### Solution: choosing one of the crystals of space group Pca2_1 by its volume per atom

I search 8 crystals of space group Pca2_1 for a volume per atom of 23.57 Å³, allowing 0.30 Å³. One candidate at a time, I compute the volume per atom with PET-OMat-S in UPET 0.3.1.

Below is the mean atomic mass of every candidate, known before the search.

```
candidate,mean atomic mass (u)
HfSe2,112.14
NiBiP,99.55
ZrS2,51.78
ZrSe2,83.06
ZnSnN2,53.03
NiAsP,54.86
HfS2,80.87
TiS2,37.33
```

Earlier results for crystals of space group Pca2_1 show that those with a higher mean atomic mass mostly have a larger volume per atom. I use this to choose the next candidate.

For TiS2, my first candidate, I obtain 17.59 Å³.

Too low. I move to a higher mean atomic mass and choose ZrSe2 (83.06 u), which gives 23.59 Å³.

With this I have found the crystal for the target of 23.57 Å³ after two runs.